## How the number of layers controls the ionisation energy of ZnH2O2 (P-3m1)

Using HSE06@PBE in GPAW, we look for the number of layers that brings the ionisation energy of ZnH2O2 (P-3m1) to 5.359 eV, within 0.007 eV. Before any of this, the structures had been relaxed with a different method, r2SCAN+D3(BJ). We're limited here, because the only settings available for a run are 1, 2, 3 and 4 layers.

We start at 2 layers, which gives 5.391 eV. That's above the target. Since one run can't tell us the direction, we add a run at 3 layers, which gives 5.354 eV. So we have hit the target of 5.359 eV within the tolerance, and it took two runs in total.